# Search over strain along [100] under uniaxial stress for a chosen uniaxial stress in NaLiFe2F6 (Amm2)

Runs with PBEsol in VASP are used to locate the strain along [100] under uniaxial stress at which the uniaxial stress of NaLiFe2F6 (Amm2) equals -0.819 GPa, within 0.100 GPa. Settings that can be run are limited to -1, -0.5, +0.5 and +1 %.

First run at -1 %: -1.042 GPa.

Current value: too low. Since more stretching needs more tensile stress, the next setting is -0.5 %. Result: -0.504 GPa.

-1 % and -0.5 % are adjacent settings. The target -0.819 GPa lies between their results, but neither is within tolerance. Closest: -1 %, with -1.042 GPa. Linear interpolation between the two reaches the target at about -0.79 %.